At what strain along [1-100] under uniaxial stress does the minimum direct gap of AlInO3 (R3c) reach 3.078 eV, within 0.005 eV? Calculations with SCAN in VASP are used to answer this. The calculations start from structures relaxed beforehand with PBEsol. The available runs are limited to the settings -1, 0, +1 and +2 %.

The initial run is made at 0 % and gives 3.065 eV. This is too low, and a single run cannot show which way to move, so a second run is made at +1 %. It gives 3.021 eV. Since the last step made matters worse, the setting is moved the other way, to -1 %, where the result is 3.081 eV. That result lies within the tolerance, and the search is complete. An interpolation between the runs places the exact value of 3.078 eV at about -0.81 %.